The question here is which of 16 films that contain gold has a work function of 3.786 eV, within 0.080 eV. The work function is calculated for one candidate at a time with r2SCAN in VASP. As a starting point, the workflow draws on earlier calculations of the mean nearest-neighbour distance, listed here for every candidate.

```
candidate        crystal structure    film  mean nearest-neighbour distance (Å)
AgAu3Pd2(100)                 C2/m   6.9 Å                               2.8203
Ga2InAu2(0001)            P6_3/mmc  19.3 Å                               2.6410
GaAu(100)                     Pnma   9.1 Å                               2.5769
CuAu3(111)              Cu3Au type   6.9 Å                               2.7708
LuAu(110)                CsCl type  12.3 Å                               2.9697
Au4IN(100)                   I-4m2  10.8 Å                               2.1934
K2Au3(100)                    Immm   7.3 Å                               2.9642
BaAu2Sn2(100)               P4/nmm   9.5 Å                               2.8966
In2Au(110)            antifluorite   6.9 Å                               2.8343
BeAu(001)                    P2_13   9.3 Å                               2.3819
YAuSn(110)            half-Heusler  11.7 Å                               2.8560
Zr5HfAgAu2(100)               Fmm2   6.9 Å                               2.8575
Al5Cu4Au(010)                   Cm   6.2 Å                               2.4922
AgAu3(111)              Cu3Au type   9.4 Å                               2.8942
CuAuSnBi(11-20)               P3m1   4.4 Å                               2.5877
Ca3Au(010)                    Pnma  14.6 Å                               3.0049
```

The choice is guided by earlier results for films that contain gold, where the work function is mostly smaller when the mean nearest-neighbour distance is larger. For GaAu(100), the first crystal calculated, the work function is 4.379 eV. With the last result too high, CuAu3(111) is chosen next for its larger mean nearest-neighbour distance of 2.7708 Å. Its calculation gives 5.139 eV. Contrary to the rule of thumb, CuAu3(111) lands further from the target, so the mean nearest-neighbour distance cannot be the only factor. The search goes on. With the last result too high, Ca3Au(010) is chosen next for its larger mean nearest-neighbour distance of 3.0049 Å. Its calculation gives 2.726 eV. From the last two points, a linear estimate suggests a mean nearest-neighbour distance of roughly 2.9021 Å. The candidate nearest to this is BaAu2Sn2(100), with 2.8966 Å, and its result is 3.740 eV. With this value the crystal meets the requirement, and no further candidates need to be calculated.